### Which pressure gives LiAgSb2F12 (R-3m) the density we want?

At which pressure does the density of LiAgSb2F12 (R-3m) reach 3.772 g/cm³, within 0.030 g/cm³? I answer this with PBEsol calculations in VASP. Runs are available at 0, 2.5, 5, 7.5 and 10 GPa and at no other setting.

The first calculation is at 0 GPa. It gives 3.519 g/cm³. The value so far is too low. Since pressure raises the density, I know which side to search on, and I try 5 GPa next. It gives 3.931 g/cm³. I fit a straight line to the last two runs and read off about 3.1 GPa. The run at 2.5 GPa, the nearest available setting, gives 3.757 g/cm³. Close enough: the search finishes here, after three runs in total.